Among 10 crystals of space group C2/c that contain nitrogen, the search looks for a density of 4.9 g/cm³, within 0.2 g/cm³. Each candidate is calculated in turn with PBEsol in the unnamed plane-wave code. The candidates and their known mean atomic masses:

```
candidate  mean atomic mass (u)
Ti2CrN3                    31.6
Lu3InN4                    87.0
ZrHfTiN3                   59.9
Sc2AlN3                    26.5
BaN2                       55.1
Ca2VN3                     28.9
Sc2InN3                    41.1
Sc3InN4                    38.2
Sc3GaN4                    32.6
Sc2GaN3                    33.6
```

Earlier results for crystals of space group C2/c that contain nitrogen show that those with a higher mean atomic mass mostly have a higher density. This guides the choice here.

BaN2 is run first and yields 5.2 g/cm³. Too high. Next comes Sc3InN4, with a lower mean atomic mass of 38.2 u, giving 5.5 g/cm³. The rule of thumb fails for Sc3InN4, whose result moved off target. Since mean atomic mass is not all that counts, more candidates follow. With the result above the target, Sc2GaN3 is chosen for its lower mean atomic mass of 33.6 u. It gives 5.2 g/cm³. A linear estimate gives a mean atomic mass of about 29.0 u. The closest remaining candidate is Ca2VN3, at 28.9 u, with 3.5 g/cm³. Joining the last two results by a straight line points to a mean atomic mass of about 32.8 u. Among the rest, Sc3GaN4, at 32.6 u, is closest. Its result is 5.0 g/cm³. That matches the target of 4.9 g/cm³, so this is the crystal sought. The search ends after five runs.